Which of 9 sheets that contain tellurium has an ionisation energy of 4.36 eV, within 0.02 eV? We calculate the ionisation energy with HSEsol in VASP 6.6.1, one candidate at a time. Before these calculations, the crystal structures were relaxed with rev-vdW-DF2.

We know the band gap of each candidate from earlier calculations, and the table shows these values.

| candidate | form | band gap (eV) |
|---|---|---|
| PbSb2Te4 | parallel, Te over a deeper Te | 0.6 |
| MoTe2 | 3 layers | 1.3 |
| Mo2Te3Se | 2 layers | 1.3 |
| WTe2 | single layer | 1.6 |
| GeSnSb4Te8 | 2 layers | 0.6 |
| GeBi2Te4 | single layer | 1.3 |
| SnTe | 3 layers | 0.2 |
| CrGeTe3 | 2 layers | 0.9 |
| SnSb2Te4 | 2 layers | 0.5 |

Earlier results for sheets that contain tellurium show that those with a larger band gap mostly have a higher ionisation energy, and this guides the choice of the next candidate. For SnSb2Te4, the first candidate, the calculated ionisation energy is 4.96 eV. This is too high, so the next candidate has a smaller band gap: SnTe, with 0.2 eV. It gives 4.35 eV. This value meets the target of 4.36 eV, so the search has found its crystal.